For SiGe (zinc blende), the biaxial strain in the (110) plane is sought at which the strain normal to the plane equals -0.4 % to within 0.1 %. The strain normal to the plane is calculated with MS2 using GPAW 26.7.0. It should be recorded that runs were possible at -1.6, -0.8, +0.8 and +1.6 % and at no other settings.

At -1.6 %, the result was 0.8 %. It is known that a crystal that is stretched in a plane usually gets thinner across it. As the present value is too high, the search moved to -0.8 %, which gave 0.4 %.

According to a linear estimate based on the last two runs, the target lies at about +0.80 %. The nearest possible setting is +0.8 %, and it gave -0.4 %. This result falls within the accepted tolerance around the target of -0.4 %. No further setting was tested.